Locating a crystal of a given band gap among crystals of space group F-43m

The target is a band gap of 2.88 eV, within 0.09 eV, among 10 crystals of space group F-43m. We evaluate the candidates singly with LDA in GPAW 26.7.0. We take the crystal structures as relaxed with r2SCAN and do not relax them again. For every candidate, we know the mean atomic mass in advance, as the table shows.

| candidate | mean atomic mass (u) |
|---|---|
| AlGa6InSb8 | 96 |
| LiHfTiBiO6 | 54 |
| CsTlSnCl6 | 74 |
| KBaZrNbO6 | 46 |
| TiAlCo4 | 52 |
| CaY4CdSe8 | 81 |
| HgSO4 | 49 |
| TiAlIr4 | 141 |
| SnSiO4 | 35 |
| CsRbAgSbCl6 | 66 |

The search draws on earlier results for crystals of space group F-43m, in which the band gap is mostly smaller where the mean atomic mass is higher. We begin with HgSO4, which gives 1.75 eV. Since the value lies below the target, we choose a lower mean atomic mass and calculate SnSiO4 (35 u), which gives 2.86 eV. It is the crystal the search is after, so no further candidate is checked.